# Finding the biaxial strain in the (110) plane at which AlSb (zinc blende) has the desired volume per atom

Calculations with PBEsol, run in VASP 6.6.1, are used to find the biaxial strain in the (110) plane that gives AlSb (zinc blende) a volume per atom of 28.752 Å³ within 0.060 Å³. Only the settings -1.5, -0.75, 0, +0.75 and +1.5 % are available for runs.

Starting at 0 %, the result is 29.337 Å³. The value obtained is too high. Physically, stretching a crystal usually gives it more volume. The search accordingly proceeds to -1.5 %, with a result of 28.765 Å³. Since this is within the tolerance, the search is closed, having taken two runs in total.